Among 10 barium-doped crystals that contain oxygen, we looked for one with a change in volume per atom of 1.54 %, within 0.10 %. The change in volume per atom was calculated with PET-OMat-S+D3(BJ) in UPET 0.3.1, candidate by candidate. Earlier calculations gave the distance to the site's neighbours of each candidate. The table lists them.

| candidate | crystal structure | defect | mean distance to neighbours (Å) |
|---|---|---|---|
| SrBe3O4 | P-62c | Ba-doped, cell of 48 atoms | 2.910 |
| LaNbO4 | I4_1/a | Ba-doped, cell of 24 atoms | 2.672 |
| LuYO3 | P3m1 | Ba-doped, +1% biaxial strain in the (0001) plane, cell of 30 atoms | 2.527 |
| SrMoO4 | I4_1/a | Ba-doped, cell of 48 atoms | 2.709 |
| K3GaO3 | C2/m | Ba-doped, cell of 28 atoms | 2.750 |
| Sr3Sc2O6 | I4/mmm | Ba-doped, cell of 33 atoms | 2.712 |
| KLiTaNbO6 | R3 | Ba-doped, cell of 40 atoms | 2.836 |
| PbTiO3 | P4mm | Ba-doped, cell of 30 atoms | 2.779 |
| K2CaC2O6 | R-3m | Ba-doped, cell of 44 atoms | 2.821 |
| Sr2ZrSnO6 | I4/m | Ba-doped, cell of 30 atoms | 2.813 |

The choice followed earlier results for barium-doped crystals that contain oxygen. In these, the change in volume per atom was mostly smaller where the distance to the site's neighbours was larger.

1. The search began with Ba-doped LuYO3, which gave 3.69 %.
2. That was too high. So a crystal with a larger distance to the site's neighbours came next: Ba-doped LaNbO4, with 2.672 Å. It gave 3.47 %.
3. Too high. The next candidate needed a larger distance to the site's neighbours. Ba-doped K2CaC2O6 had 2.821 Å and gave -0.63 %.
4. Fitting a straight line to the last two results gave a distance to the site's neighbours of about 2.742 Å. The next run was on Ba-doped K3GaO3, with 2.750 Å. The value was 2.09 %.
5. From the last two results, a straight line pointed to a distance to the site's neighbours near 2.764 Å. We took Ba-doped PbTiO3, whose distance to the site's neighbours was 2.779 Å. It gave 0.03 %.

The search ended without a match. The results so far and the search rule put the wanted distance to the site's neighbours between 2.750 Å and 2.779 Å. No untried candidate lay in that range. The closest result was that of Ba-doped K3GaO3, at 2.09 %.